Which of 12 crystals that contain vanadium has a density of states near the Fermi level of 0.9 states/eV per atom, within 0.1 states/eV per atom? I calculate the density of states near the Fermi level with OFR2 in VASP 6.6.1, one candidate at a time.

Earlier calculations provide the mean nearest-neighbour distance for all candidates, as follows.

```
candidate   structure  mean nearest-neighbour distance (Å)
MgVN2        P6_3/mmc                               2.0644
V3Co            Pm-3n                               2.3676
Ti3VN4          Pm-3m                               2.1003
V2CrFe        Heusler                               2.4706
V2FeW         Heusler                               2.5569
Nb7V           I4/mmm                               2.7977
V2Sn           I4/mmm                               2.6323
VS2            rutile                               2.2836
VRu3       Cu3Au type                               2.6629
VRu         CsCl type                               2.5786
VPt         CsCl type                               2.6799
VCu         CsCl type                               2.5314
```

I choose the next candidate using a trend seen earlier for crystals that contain vanadium: where the mean nearest-neighbour distance is larger, the density of states near the Fermi level is mostly higher as well.

The search begins with VRu. Its density of states near the Fermi level is 1.6 states/eV per atom.

Above the target. A crystal with a smaller mean nearest-neighbour distance comes next, VS2 with 2.2836 Å, giving 0.8 states/eV per atom.

The result lies within the tolerance, so this crystal is the one sought.